This search targets a strain normal to the plane of 1.3 % (within 0.1 %) for Zn5CdSeS5 (P3m1), varying the biaxial strain in the (10-10) plane. All runs use PET-OMat-S in UPET. Runs can be performed at -1.6, -0.8, +0.8 and +1.6 %, but not at any intermediate setting.

At +0.8 %, the first result is −0.6 %. Given that a crystal that is stretched in a plane usually gets thinner across it, we step from a result that is too low to −1.6 %. There we find 1.4 %. This lies within the tolerance, which completes the search.